## Finding the strain along [110] under uniaxial stress that gives Al2SbP (P-4m2) a target mean nearest-neighbour distance

At what strain along [110] under uniaxial stress does Al2SbP (P-4m2) reach a mean nearest-neighbour distance of 2.453 Å, within 0.001 Å? I worked it out with LDA calculations in CP2K. Keep in mind that I can only compute at -1.2, 0, +1.2 and +2.4 %.

My first run was at −1.2 %, which gives 2.449 Å. At this point the value is too low. Since stretching a crystal usually moves its atoms apart, I moved to 0 %, which gave 2.453 Å. With 2.453 Å at 0 %, the target of 2.453 Å is met after two runs.